The aim here is to find the biaxial strain in the (010) plane at which TiTaSi2 (P-6m2) has a Fermi velocity of 5.4 ×10⁵ m/s, to within 0.1 ×10⁵ m/s, using PBEsol in VASP. The choice is restricted to the settings -3.6, -2.4, -1.2 and 0 %, since runs are possible at these values only.

The search begins at -3.6 %, with a result of 5.1 ×10⁵ m/s. Next came -2.4 %, which gave 5.4 ×10⁵ m/s. It was chosen because the first run, made at the outermost setting, had produced a value that was too low, leaving only the settings on one side. That is within the tolerance, so the search stops here.